**Finding the biaxial strain in the (100) plane that gives ZrHfO4 (P2_1) a prescribed mean nearest-neighbour distance**

The question to be answered is at which biaxial strain in the (100) plane the mean nearest-neighbour distance of ZrHfO4 (P2_1) reaches 2.0942 Å, within 0.0008 Å. It is answered by calculations with PBE in VASP 6.6.1. The settings at which a calculation may be performed are restricted to -1.6, -0.8, 0, +0.8 and +1.6 %.

The first run, at 0 %, gives 2.0882 Å. The next setting is fixed by the observation that stretching a crystal usually moves its atoms apart. As the present value is too low, the run is made at +1.6 %. It gives 2.0940 Å. Since this lies within the tolerance, no further run is needed.